We want the Grüneisen parameter of Mo (bcc) to come to 1.523, give or take 0.006, and we look for the pressure that does this. Each run is a PBEsol calculation in Quantum ESPRESSO. Only 0, 2.5, 5 and 7.5 GPa can be chosen as settings for a run.

Our first calculation is at 0 GPa. It gives 1.609. With the first run at one end of the range giving too high a value, the search can only continue toward the other end. The next step is 5 GPa, which yields 1.542. The linear estimate from the two latest results is about 6.4 GPa. The closest setting to that is 7.5 GPa, which gives 1.512. Between 5 GPa and 7.5 GPa there is no further setting to try, and neither of them comes within the tolerance of the target, even though 1.523 lies between their results. The closer one is 7.5 GPa, giving 1.512. Drawing a straight line between the two results, the target is reached at about 6.6 GPa.